### Selecting among films with (0001) faces by work function

The aim is to find, among 13 films with (0001) faces, one whose work function equals 3.859 eV within 0.080 eV. Candidates are calculated one at a time with PBEsol, using CP2K. The mean nearest-neighbour distance of each candidate is known from earlier calculations and is listed below.

```
candidate,crystal structure,film,mean nearest-neighbour distance (Å)
In2Ag2Sn(0001),–,"12 Å, Sn at the surface",2.847
Ba5In6Pb9(0001),–,"14 Å, In at the surface",3.398
Ru(0001),hcp,4.3 Å,2.514
TaWGe4(0001),–,"9 Å, W at the surface",2.593
Te(0001),P3_121,9.9 Å,2.863
LuAl3(0001),P6_3/mmc,9.2 Å,2.845
GeSnCl(0001),–,"7 Å, H-capped, Cl at the surface",2.402
NbSi2(0001),–,"9 Å, Nb at the surface",2.574
Hf(0001),hcp,12.5 Å,3.009
BaPb3(0001),–,"14 Å, Pb at the surface",3.450
In3Ag2(0001),–,"12 Å, In at the surface",2.878
In3Cd(0001),P6_3/mmc,13.5 Å,3.253
AlIn2Ag2(0001),–,"12 Å, Al at the surface",2.805
```

Among films with (0001) faces, a larger mean nearest-neighbour distance mostly goes with a smaller work function, according to earlier results. The search uses this trend.

1. The first candidate is In2Ag2Sn(0001), with a calculated work function of 4.022 eV.
2. Being above the target, the result calls for a larger mean nearest-neighbour distance. The next candidate, In3Ag2(0001) at 2.878 Å, gives 4.107 eV.
3. The value for In3Ag2(0001) lies further from the target than expected from the mean nearest-neighbour distance. This shows that the mean nearest-neighbour distance is not all that counts. The search proceeds. To lower the result, we select Hf(0001), with a larger mean nearest-neighbour distance of 3.009 Å. Its value is 4.485 eV.
4. With Hf(0001), the result departs further from the target, contrary to expectation. Factors other than the mean nearest-neighbour distance therefore matter, and we continue. Since the result exceeds the target, the next candidate has a larger mean nearest-neighbour distance. This is In3Cd(0001) (3.253 Å), which gives 3.905 eV.

The search is thus complete after four runs, with this crystal as the result.